The minimum direct gap was to come to 2.516 eV, within 0.090 eV, for one of 11 crystals that contain titanium. The candidates were calculated singly with LDA in the unnamed plane-wave code.

Values of the mean nearest-neighbour distance from earlier calculations are given below for all candidates.

| candidate | mean nearest-neighbour distance (Å) |
|---|---|
| TiSiO4 (P-6m2) | 1.6523 |
| BaHfTi2O7 (Imma) | 1.9922 |
| Ti2AlPt2P (R3m) | 2.5046 |
| CaTiSeO2 (Pmm2) | 2.1423 |
| TiO2 (P4_2/nmc) | 1.8778 |
| LiTiPO5 (Pnma) | 1.6364 |
| Cs2TiIBrCl4 (I4mm) | 2.6553 |
| SrTiAl2O6 (I-42m) | 1.9376 |
| LaTiAlPbO6 (F-43m) | 2.0486 |
| HfTiO4 (P4/mmm) | 2.0955 |
| ZrTiO4 (Cmmm) | 1.9672 |

The candidates were ordered using earlier results for crystals that contain titanium: in those, a larger mean nearest-neighbour distance mostly meant a smaller minimum direct gap.

1. The calculation for ZrTiO4, taken first, gave 2.310 eV.
2. The result was too low. Next came TiO2, with a smaller mean nearest-neighbour distance of 1.8778 Å, which gave 2.450 eV.

This crystal met the target within the tolerance, so the search ended here.